The aim here is to find the biaxial strain in the (001) plane at which the maximum atomic spin moment of MnFeCoPd (Amm2) reaches 3.50 μB within 0.01 μB, using PBE calculations in VASP 6.6.1. Runs are available at -3, -1.5, 0, +1.5 and +3 % and at no other settings, which means the setting in question can only be one of these.

The initial run is made at 0 % and gives 3.58 μB. This is too high, and since one run alone does not show which way to go, a second run is made at -3 %, giving 3.50 μB. That is close enough to 3.50 μB to fall within the tolerance, and no further runs were needed.